Tuning the band gap of LiTaO3 (R-3c) by varying the pressure

The aim of this part was to find the pressure at which the band gap of LiTaO3 (R-3c) reached 3.31 eV, within 0.01 eV. To answer this, calculations were run with PBEsol in VASP. Because runs were possible at 0, 4, 8, 12 and 16 GPa only, the search was restricted to this set of settings.

The first run, at 12 GPa, gave 3.34 eV.

The value was above the target. Since one run could not show the direction, a second run was made at 8 GPa, which gave 3.31 eV.

This result was close enough to the target of 3.31 eV, and the search was stopped after two runs.